**Share of S replaced by Te required for a given lattice parameter b of GaS (single layer)**

Target: a lattice parameter b of 6.246 Å for GaS (single layer), within 0.050 Å. Variable: share of S replaced by Te. Method: CHGNet 0.3.0 in the chgnet package. Only the settings 0, 25, 50, 75 and 100 % are accessible to the calculations.

The search starts at 100 %, which gives 7.263 Å. The first run used the outermost setting and gave a value that is too high. Only settings on one side remain, so the next run uses 75 %. It gives 7.042 Å. The last step moved the value in the right direction but not far enough. The next run goes further, to 50 %, and gives 6.903 Å.

Continuing in the same direction, the next run is at 25 %. It gives 6.455 Å. Still short of the target, so the setting is pushed further to 0 %. Result: 6.276 Å. This is within the tolerance of the target, and the search stops after five runs.